## A prescribed lattice parameter a for Te (P3_121) and the pressure required to reach it

The aim is to find the pressure that brings the lattice parameter a of Te (P3_121) to 4.165 Å, within 0.010 Å. This is done by a sequence of calculations with PBE+D3(BJ) in Quantum ESPRESSO. The settings open to calculation are restricted to 0, 1.5, 3, 4.5 and 6 GPa.

At 4.5 GPa, the first run yields 4.109 Å.
Because the current result is too low and pressure usually shortens the lattice parameters, the search proceeds to 1.5 GPa. The value found there is 4.227 Å.
A straight line drawn through the last two points meets the target at about 3.1 GPa. The next run is carried out at the nearest available setting, 3 GPa, with the result 4.163 Å.
The target of 4.165 Å is reached at 3 GPa, where 4.163 Å is found, and the search is concluded after three runs.